**A target minimum direct gap among crystals of three elements**

The question: which of 11 crystals of three elements has a minimum direct gap of 1.18 eV, within 0.10 eV? We calculate the minimum direct gap with PBE in SIESTA, one candidate at a time. The structures used here had already been relaxed with r2SCAN. The mean atomic mass is already known for every candidate, as listed below.

```
candidate,mean atomic mass (u)
Si2GeC5 (Cm),23.6
Mg5ZnTe6 (P31m),79.4
ScTaO4 (I4_1/a),48.3
CaMoO4 (I4_1/a),33.3
Y2GeTe4 (I-4m2),108.7
Cs5NaSe3 (P-62m),102.7
YNbO4 (P-4m2),41.0
Pb2TeS (Pmm2),143.5
HfSiO4 (Cmmm),45.1
Mg2Zn3O5 (Cm),32.5
SrMoSe4 (I4_1/a),83.2
```

Earlier results for crystals of three elements show that those with a higher mean atomic mass mostly have a smaller minimum direct gap. We use this to guide the choice.

1. Our first calculation, for CaMoO4, gives 3.34 eV.
2. That is too high, so next we take a crystal with a higher mean atomic mass: Y2GeTe4, whose mean atomic mass is 108.7 u. It gives 0.63 eV.
3. Going by a straight line through the last two points, a mean atomic mass of about 93.4 u should hit the target. The nearest candidate left is Cs5NaSe3 (102.7 u), giving 1.24 eV.

So this is the crystal we wanted, and the search ends here.